For AlN (wurtzite), we seek the isotropic strain at which the volume per atom comes to 11.1 Å³ within 0.1 Å³, using r2SCAN calculations in the unnamed plane-wave code. Calculations are available only at -3.19, 0, +1.17 and +2.31 %, so the answer must be chosen from these settings.

In the first run, at +1.17 %, the value obtained is 10.8 Å³. The value so far is too low. Since a stretched lattice has more volume per atom, the next run uses +2.31 %, which gives 11.1 Å³. This agrees with the target of 11.1 Å³ within the tolerance, so the search ends after two runs.